The aim is to identify which of 12 point defects in crystals that contain zinc has a substitution energy of 2.9 eV, within 0.1 eV. The substitution energy is calculated for one candidate at a time, using PET-OMat-S+D3(BJ) in UPET.

The table below lists the previously calculated change in volume per atom for each of the candidates.

\begin{tabular}{lrrr}
\hline
candidate & crystal structure & defect & change in volume (\%) \\
\hline
Zn2GeSnO6 & R3 & Ga-doped, cell of 40 atoms & -0.673 \\
ZnCdO2 & P3m1 & Al-doped, −2.4\% biaxial strain in the (0001) plane, cell of 36 atoms & -0.103 \\
CaZn2As2 & P-3m1 & Al-doped, cell of 30 atoms & 0.279 \\
Ba3ZnN2O & P4/mmm & As-doped, cell of 28 atoms & 4.939 \\
ZnGeO3 & R-3 & B-doped, cell of 40 atoms & -0.435 \\
ZrZnN2 & P3m1 & Ge-doped, cell of 36 atoms & 2.919 \\
Mg3Zn3SeS5 & P3m1 & Sb-doped, cell of 48 atoms & 1.841 \\
Zn2In2S5 & R3m & Se-doped, cell of 36 atoms & 0.603 \\
Zn3Cd2SeS4 & R3m & As-doped, cell of 30 atoms & 1.259 \\
MgZnGeO4 & Imma & Cu-doped, cell of 28 atoms & -0.340 \\
MgZn5Te3S3 & Pm & Ga-doped, cell of 24 atoms & 0.719 \\
ZnCdHgS3 & C2 & Li-doped, cell of 24 atoms & -0.222 \\
\hline
\end{tabular}

The selection of candidates is guided by earlier results for point defects in crystals that contain zinc, in which a larger change in volume per atom mostly goes with a higher substitution energy.

The first calculation is carried out for Cu-doped MgZnGeO4 and yields a substitution energy of 2.2 eV. As the result is too low, a candidate with a larger change in volume per atom is taken next. For Al-doped CaZn2As2 (0.279 %), the calculation gives 0.2 eV. Contrary to expectation, the result for Al-doped CaZn2As2 is further from the target. The change in volume per atom alone does not account for the behaviour, and the search continues. Being below the target, this result points to a crystal with a larger change in volume per atom. Sb-doped Mg3Zn3SeS5, whose change in volume per atom is 1.841 %, gives 2.9 eV. This is the crystal that was sought, and the search concludes here.